To find a formation energy of -0.257 eV/atom, within 0.040 eV/atom, among 10 crystals of space group I4/mmm, we evaluate the candidates one at a time with r2SCAN+SOC in the unnamed code.

The table below collects the volume per atom of every candidate, taken from earlier calculations.

```json
[
  {"candidate": "Hf2TiCN2", "volume per atom (Å³)": 11.250},
  {"candidate": "Au3Pt", "volume per atom (Å³)": 16.788},
  {"candidate": "VRh8", "volume per atom (Å³)": 13.611},
  {"candidate": "ZrW2N3", "volume per atom (Å³)": 10.729},
  {"candidate": "TiW2N3", "volume per atom (Å³)": 10.229},
  {"candidate": "Tl2BC2", "volume per atom (Å³)": 15.272},
  {"candidate": "Ti3VC4", "volume per atom (Å³)": 9.791},
  {"candidate": "VGe2", "volume per atom (Å³)": 14.473},
  {"candidate": "HfW2N3", "volume per atom (Å³)": 10.883},
  {"candidate": "AlCu5Hg2", "volume per atom (Å³)": 14.048}
]
```

The search draws on a trend among crystals of space group I4/mmm: in earlier results, those with a larger volume per atom mostly show a higher formation energy.

For the first candidate, AlCu5Hg2, the calculation gives -0.002 eV/atom. To bring the result down, the next candidate is Hf2TiCN2, whose volume per atom of 11.250 Å³ is smaller. It gives -1.674 eV/atom. The last two results, joined by a straight line, reach the target at a volume per atom of about 13.621 Å³. Next comes VRh8, the closest left at 13.611 Å³, which gives -0.190 eV/atom. The search finds no crystal that meets the target. Its rule and the data collected so far limit the volume per atom of the wanted crystal to the range from 11.250 Å³ to 13.611 Å³, but the list of untried candidates contains none in that range. VRh8 gives the nearest value, -0.190 eV/atom.